**Searching crystals of space group C2 for a wanted band gap**

Among 11 crystals of space group C2, which one reaches a band gap of 2.1 eV within 0.1 eV? The band gap is calculated for a single candidate at a time, using PBE in VASP.

The following table summarises what earlier calculations tell us about the formation energy of each candidate.

```
candidate,formation energy (eV/atom)
Si3SnO8,-2.428
LaTa2AlSe8,-0.841
Sn3TeSeS,-0.350
Si3SnS8,-0.554
VCoNi3Mo,-0.128
Na6TeSCl2,-1.228
MgSi2SnO7,-2.480
Al2Ga4AsP2N3,-0.425
Al2GaP3O12,-2.484
GaHgTeSe,-0.195
Si3Sn,0.252
```

For crystals of space group C2, earlier results suggest that the band gap is mostly smaller where the formation energy is higher. We let this guide the search.

Starting with VCoNi3Mo, we get 0.0 eV.

Too low, so we move to a lower formation energy and try Na6TeSCl2 (-1.228 eV/atom). Its result is 2.1 eV.

With this result inside the tolerance, the search has found its crystal after two runs.